# Picking a crystal by density among crystals that contain boron

Task: among 9 crystals that contain boron, find one with a density of 6.36 g/cm³, within 0.10 g/cm³. Each candidate is calculated separately with revPBE+D4 in VASP 6.6.1.

The mean atomic mass of each candidate is already known and is listed below:

```json
[
  {"candidate": "BP", "structure": "wurtzite", "mean atomic mass (u)": 20.9},
  {"candidate": "TiB2", "structure": "P6/mmm", "mean atomic mass (u)": 23.2},
  {"candidate": "BN", "structure": "P6_3/mmc", "mean atomic mass (u)": 12.4},
  {"candidate": "BN", "structure": "zinc blende", "mean atomic mass (u)": 12.4},
  {"candidate": "BN", "structure": "wurtzite", "mean atomic mass (u)": 12.4},
  {"candidate": "ZrB2", "structure": "P6/mmm", "mean atomic mass (u)": 37.6},
  {"candidate": "HfB2", "structure": "P6/mmm", "mean atomic mass (u)": 66.7},
  {"candidate": "BAs", "structure": "zinc blende", "mean atomic mass (u)": 42.9},
  {"candidate": "BAs", "structure": "P4/mmm", "mean atomic mass (u)": 42.9}
]
```

The choice is guided by earlier results for crystals that contain boron, where a higher density is mostly found together with a higher mean atomic mass.

1. The search begins with BN (P6_3/mmc), whose density is 2.50 g/cm³.
2. The result is too low, so the search moves to a higher mean atomic mass. For ZrB2, with 37.6 u, the value is 6.29 g/cm³.

The search among the candidates therefore ends with this crystal, whose result lies within the tolerance.